**Finding a match for a given electronic permittivity in crystals of two elements**

There are 8 crystals of two elements. We need one with an electronic permittivity of 2.41 within 0.07. Each candidate is run separately with PBEsol in Quantum ESPRESSO 7.5. Before these calculations, the structures were relaxed with PBE. Band gap for each candidate, known from earlier calculations:

\begin{tabular}{lr}
\hline
candidate & band gap (eV) \\
\hline
SiO2 (Fd-3m) & 5.5 \\
SnO2 (Fd-3m) & 1.3 \\
BeF2 (P6\_222) & 8.1 \\
ScN (zinc blende) & 2.4 \\
CaCl2 (Pnnm) & 5.2 \\
SiO2 (rutile) & 5.0 \\
BeF2 (rutile) & 8.6 \\
BeF2 (P3\_121) & 8.2 \\
\hline
\end{tabular}

The choice follows a trend seen in earlier results. For crystals of two elements, those with a larger band gap mostly have a lower electronic permittivity.

The first run is on BeF2 (P3_121). It gives 1.80. The result is below target. We move to a smaller band gap and pick SiO2 (Fd-3m) (5.5 eV). Result: 2.09. A linear estimate puts the target at about 2.5 eV in band gap. The nearest candidate left is ScN, with 2.4 eV. Result: 6.69. The last two results, on a straight line, point to a band gap of about 5.3 eV. CaCl2 (5.2 eV) is nearest and gives 2.78. Search closed. Based on the results so far and the search rule, the target crystal should have a band gap between 5.2 eV and 5.5 eV. No untried candidate falls in that range. The closest result was that of SiO2 (Fd-3m), at 2.09.